Among 14 crystals of two elements, one is to be found whose maximum zone-centre phonon frequency without LO shift equals 477.1 cm⁻¹ within a tolerance of 20.0 cm⁻¹. The candidates are calculated one after another, with PBE in Quantum ESPRESSO. Earlier calculations provide the bulk modulus for every candidate, as given in the following table.

| candidate | structure | bulk modulus (GPa) |
|---|---|---|
| GePb | zinc blende | 35 |
| BeS | wurtzite | 93 |
| SiC | wurtzite | 214 |
| MgS | rock salt | 74 |
| GaAs | wurtzite | 61 |
| SnSb | rock salt | 53 |
| Au2Bi | cubic Laves | 103 |
| ScBi | rock salt | 59 |
| Ge3C | P-4m2 | 90 |
| InSe | rock salt | 50 |
| SiGe | zinc blende | 74 |
| Si5Sn | I-4m2 | 76 |
| GeSn | zinc blende | 45 |
| CdO | zinc blende | 92 |

Among crystals of two elements, a higher bulk modulus has mostly been found to go with a higher maximum zone-centre phonon frequency without LO shift. The choice of candidates is guided accordingly. GePb is calculated first. The result is 167.9 cm⁻¹. This is too low, so a crystal with a higher bulk modulus is taken next: BeS, whose bulk modulus is 93 GPa. It gives 595.0 cm⁻¹. The linear estimate from the last two results is a bulk modulus of about 77 GPa. Since Si5Sn, at 76 GPa, is the closest candidate remaining, it is calculated next, giving 467.2 cm⁻¹. The search is concluded here, as this crystal gives the required value.